A formation energy of −1.6755 eV/atom, within 0.0400 eV/atom, is wanted from one of 14 crystals that contain tellurium. Calculations with r2SCAN in GPAW 26.7.0 test the candidates one after another.

The candidates and their known mean atomic mass are as follows.

```
candidate	structure	mean atomic mass (u)
CdAu2GeTe4	I-42m	136
Pb4Te2SeS	Pmm2	149
GeSb2Te2Se2	I-4m2	104
Ge2Sn4Te3Se3	P2/m	103
GaCuTe2	R-3m	97
Ge4Te3Se	C2/m	94
Zn4Hg5Te6S3	P1	118
Al2CuAgTe4	I-4	92
Mn2TeSe	P4/mmm	79
W5Te8	C2/m	149
TaNbTe8	P422	129
K2TeO3	P-3	42
Cd4Te2SeS	Pm	102
MgCdTeSe	Pmm2	86
```

A guide for crystals that contain tellurium: when the mean atomic mass is higher, the formation energy is mostly higher. Earlier results show this.

The first calculation, for Cd4Te2SeS, gives a formation energy of −0.6396 eV/atom. That is too high. So we take a crystal with a lower mean atomic mass: K2TeO3, at 42 u. It gives −1.6740 eV/atom. So this crystal is the one. The search took two runs.